### A search over biaxial strain in the (0001) plane for a target in-plane stress in LiTaO3 (R3c)

The question is at which biaxial strain in the (0001) plane the in-plane stress of LiTaO3 (R3c) reaches 2.52 GPa, within 0.50 GPa. We answer it with PET-OMat-S calculations in UPET 0.3.1. Keep in mind that calculations are possible at -2.4, -1.2, +1.2 and +2.4 % and at no other settings.

Run 1 is made at +2.4 %. Result: 4.63 GPa. Known from physics: more stretching needs more tensile stress. With the current value too high, the search moves to +1.2 % and obtains 2.48 GPa. The result is within the tolerance, which completes the search. In total we made two runs.